# Fe3NiN (Pm-3m): the strain along [110] under uniaxial stress that gives a wanted uniaxial stress

At which strain along [110] under uniaxial stress does the uniaxial stress of Fe3NiN (Pm-3m) reach -3.7 GPa, within 0.4 GPa? Calculations with MACE-MPA-0 in MACE 0.3.16 answer this. Runs are available only at -1.5, -0.75, +0.75 and +1.5 %.

First result: -1.8 GPa, at -0.75 %. Because more stretching needs more tensile stress, a result that is too high points to -1.5 %. That run gives -3.8 GPa. That matches -3.7 GPa within tolerance, so the search stops here, after two runs. Between the runs, an interpolation puts exactly -3.7 GPa near -1.463 %.